**Searching crystals of two elements for a target net spin moment per atom**

Which of 10 crystals of two elements has a net spin moment per atom of 3.13 μB, within 0.05 μB? The net spin moment per atom is calculated with PBEsol in PySCF 2.15.1, one candidate at a time. The geometries used here were relaxed with PBE in an earlier step. Earlier calculations provide these densities of states near the Fermi level for the candidates:

| candidate | structure | DOS within 0.2 eV of the Fermi level (states/eV per atom) |
|---|---|---|
| CoRh | CsCl type | 1.4 |
| ErBi | rock salt | 6.0 |
| CoRh | P4/mmm | 1.2 |
| MnSi | P2_13 | 0.6 |
| PrHg2 | P6/mmm | 3.4 |
| TiS | zinc blende | 1.3 |
| ErLu | WC type | 3.9 |
| CoRh | WC type | 1.1 |
| SmCd | CsCl type | 4.7 |
| RuMo | CsCl type | 2.0 |

The choice draws on earlier results for crystals of two elements: there, a higher density of states near the Fermi level usually comes with a larger net spin moment per atom.

1. The first candidate is CoRh (CsCl type), with a net spin moment per atom of 1.58 μB.
2. Below the target. Next is SmCd, whose density of states near the Fermi level is higher at 4.7 states/eV per atom, giving 3.12 μB.

The search ends here. This crystal meets the target of 3.13 μB.